We sought, among 12 crystals of space group P4/mmm that contain nitrogen, a crystal with a maximum zone-centre phonon frequency without LO shift of 512 cm⁻¹ to within 9 cm⁻¹. Candidates were calculated one after another with PBEsol using VASP.

The following table gives the mean nearest-neighbour distance of the candidates, taken from earlier calculations.

| candidate | mean nearest-neighbour distance (Å) |
|---|---|
| YSc2AlN4 | 2.09 |
| YMgNO | 2.25 |
| Au2HgN | 2.20 |
| BaNa2IN | 2.71 |
| BaNa2BrN | 2.65 |
| AlMoN2 | 2.08 |
| CsMg4AsN2 | 2.40 |
| NbCrN2 | 2.11 |
| TiMoCN | 2.13 |
| LuMgNO | 2.23 |
| CrMoN2 | 2.09 |
| ZrHf3N4 | 2.24 |

The choice of candidates was guided by earlier results for crystals of space group P4/mmm that contain nitrogen, in which a larger mean nearest-neighbour distance mostly goes with a lower maximum zone-centre phonon frequency without LO shift.

For LuMgNO, the first candidate, the calculation yields 523 cm⁻¹. Since the result is too high, YMgNO, whose mean nearest-neighbour distance is larger at 2.25 Å, was calculated next, giving 519 cm⁻¹. This crystal thus satisfies the target of 512 cm⁻¹ within the tolerance and is the one sought.